**Which biaxial strain in the (001) plane brings the mean nearest-neighbour distance of MnHgTe2 (P-4m2) to a set value**

For MnHgTe2 (P-4m2), the mean nearest-neighbour distance is to be brought to 2.8063 Å, within 0.0010 Å, by choosing the biaxial strain in the (001) plane. Calculations with MACE-MPA-0 in MACE at different settings settle the question. Here the available settings are -1.5, -0.75, 0, +0.75 and +1.5 %, and results exist for no others.

The search opens with a run at 0 %, which gives 2.7969 Å.

As the value we have is too low, we use the fact that stretching a crystal usually moves its atoms apart to decide where to go next. This points to +1.5 %, for which the calculation gives 2.8066 Å.

With this result inside the tolerance, the search is finished.

Interpolating between the runs, we estimate that a value of exactly 2.8063 Å would lie at about +1.454 %.